**Search over strain along [010] under uniaxial stress for a target density of Nb7V (P2/m)**

Calculations (GFN1-xTB, tblite) are used to find at which strain along [010] under uniaxial stress the density of Nb7V (P2/m) equals 8.239 g/cm³, to within 0.004 g/cm³. Only the settings 0, +0.8, +1.6 and +2.4 % are available for calculation.

Run 1, at +1.6 %: 8.209 g/cm³. Result so far: too low. It is known that stretching a crystal usually lowers its density. Accordingly, 0 % was run next and gave 8.267 g/cm³. The last two runs, joined by a straight line, put the target near +0.77 %. At +0.8 %, the nearest available setting, 8.239 g/cm³ is obtained. This falls within the tolerance, so no further settings were tried.